Suppose we need a crystal with a bulk modulus of 82.85 GPa, within 6.00 GPa, and we have 9 crystals of space group Pnma to choose from. The bulk modulus is calculated with SevenNet-l3i5 in SevenNet, one candidate at a time.

Earlier calculations have already provided the formation energy for every candidate, as shown in the table below.

```
candidate  formation energy (eV/atom)
BaSO3                         -2.1870
PtSi                          -0.6788
Al2SnO5                       -2.3817
Na2HIO                        -1.3378
In2SnO5                       -1.4526
HfPtSi                        -1.1147
ZrPtSi                        -1.1661
TiPtSi                        -1.0189
NbReP                         -0.6050
```

A helpful pattern comes from earlier results for crystals of space group Pnma: when the formation energy is higher, the bulk modulus is mostly higher too. We use this to decide where to look.

We begin with TiPtSi, whose bulk modulus comes out as 187.87 GPa. Since the result is too high, the next candidate should have a lower formation energy. BaSO3, at -2.1870 eV/atom, gives 41.27 GPa. This is too low, so we next try a crystal with a higher formation energy: In2SnO5, whose formation energy is -1.4526 eV/atom. It gives 93.52 GPa. This is where the search finishes, and it finishes without finding the crystal we wanted. From what we have learned so far, and following the rule behind the search, its formation energy ought to fall between -2.1870 eV/atom and -1.4526 eV/atom. None of the remaining candidates has a formation energy in that interval, so no further runs are needed. For reference, the best result came from In2SnO5, at 93.52 GPa.